Calculations with r2SCAN in the unnamed plane-wave code serve to locate the biaxial strain in the (100) plane at which Cd2SnO4 (Pbam) reaches a band gap of 1.111 eV, within 0.009 eV. Only the settings -2.4, -1.2, 0, +1.2 and +2.4 % were available for the runs.

Starting at +1.2 %, the calculation gives 1.084 eV.

The result lies below the target. To find out which way to move, the next run is made at +2.4 %, which gives 1.043 eV.

Drawing a straight line through the last two results puts the target at about +0.4 %. Of the available settings, 0 % is nearest, and it gives 1.131 eV.

No available setting reaches the target of 1.111 eV within the tolerance. It lies between the results for the neighbouring settings 0 % and +1.2 %, but neither comes close enough. The closest is 0 %, with 1.131 eV, and a straight line between the two results reaches 1.111 eV at about +0.5 %.